Which of 11 crystals that contain copper has a density of 4.4 g/cm³ within 0.2 g/cm³ is determined by PET-MAD-S 1.6 calculations in UPET 0.3.1, one candidate at a time. Each candidate's mean atomic mass is already available, as listed below.

```
candidate  structure  mean atomic mass (u)
RbY2CuS4        Cmcm                    57
NiCuSb2        P-3m1                    91
Al8CoCu3          C2                    39
AlCuPt2        I-4m2                   120
CuAgHgI4        P222                   126
AlCuAg2         P3m1                    77
Zn2GaCuS4      I-42m                    49
NaCuSe        P4/nmm                    55
CaZn4Cu         Cmmm                    61
CuAsN2            P1                    42
CuAuGe2        P-3m1                   101
```

Among crystals that contain copper, a higher mean atomic mass has mostly gone with a higher density in earlier results. The search uses this as a guide.

1. CuAgHgI4 comes first and gives 5.8 g/cm³.
2. The result is too high. Next is AlCuPt2, whose mean atomic mass is lower (120 u), giving 14.2 g/cm³.
3. AlCuPt2 takes the result further from the target, contrary to expectation from its mean atomic mass. Other factors matter, and the search continues. Since the value exceeds the target, Al8CoCu3 follows, with a lower mean atomic mass (39 u) and a result of 4.5 g/cm³.

With the target of 4.4 g/cm³ met within tolerance, this crystal ends the search. In total, three runs were made.